We look for the pressure at which the lattice parameter a of LaAlGe (I4_1md) equals 4.2895 Å, allowing a tolerance of 0.0020 Å. The answer comes from calculations with PBEsol in the unnamed code. The runs were limited to 0, 0.5, 1 and 1.5 GPa, and any answer has to be chosen from among these settings.

The search starts at 0 GPa, and the value there is 4.3094 Å.

The value so far is too high. Since pressure usually shortens the lattice parameters, the next setting to try is 1 GPa, which gives 4.2885 Å.

Since this lies within the tolerance, the search is finished.